## Selection of a crystal by Debye temperature from crystals that contain tantalum

Which of 15 crystals that contain tantalum has a Debye temperature of 315.79 K, within 10.00 K? We calculated the Debye temperature with PBEsol in VASP, one candidate at a time. Values of the volume per atom from earlier calculations are collected for all candidates in the following table.

<table>
<tr><th>candidate</th><th>structure</th><th>volume per atom (Å³)</th></tr>
<tr><td>Ba2ScTaO6</td><td>P4/mmm</td><td>13.93</td></tr>
<tr><td>ScTaO4</td><td>P-1</td><td>10.82</td></tr>
<tr><td>Sr2ScTaO6</td><td>Fm-3m</td><td>13.18</td></tr>
<tr><td>ScTaO4</td><td>P2_1</td><td>10.81</td></tr>
<tr><td>TaNbB2</td><td>P4/mmm</td><td>11.92</td></tr>
<tr><td>Ba2TiTaO6</td><td>Fm-3m</td><td>13.18</td></tr>
<tr><td>TaAu3Te2Se2</td><td>Cmm2</td><td>28.34</td></tr>
<tr><td>ScTaO4</td><td>Cmmm</td><td>11.83</td></tr>
<tr><td>TaV</td><td>CsCl type</td><td>15.36</td></tr>
<tr><td>TaAs</td><td>WC type</td><td>17.06</td></tr>
<tr><td>NaLaTa2O6</td><td>Fm-3m</td><td>12.72</td></tr>
<tr><td>TaVC</td><td>P3m1</td><td>12.19</td></tr>
<tr><td>Ta2SbAsO8</td><td>P1</td><td>13.01</td></tr>
<tr><td>ZrTaAlC</td><td>P-6m2</td><td>15.38</td></tr>
<tr><td>HfTaCN</td><td>P4/mmm</td><td>11.16</td></tr>
</table>

Among crystals that contain tantalum, a larger volume per atom has mostly been found together with a lower Debye temperature in earlier results, and the selection of candidates was guided accordingly.

The search started with ScTaO4 (P-1), whose Debye temperature comes out as 541.54 K. The value lies above the target. The next candidate, TaAs, has a larger volume per atom of 17.06 Å³ and gives 389.14 K. With the value above the target, the search moved to TaAu3Te2Se2, a crystal with a larger volume per atom (28.34 Å³), which gives 155.94 K. With the target set at 315.79 K, the search did not yield a matching crystal. The rule applied throughout, together with the results obtained, constrains the volume per atom of the wanted crystal to lie between 17.06 Å³ and 28.34 Å³. None of the candidates not yet examined falls in this window, and the best approximation remains TaAs, with 389.14 K.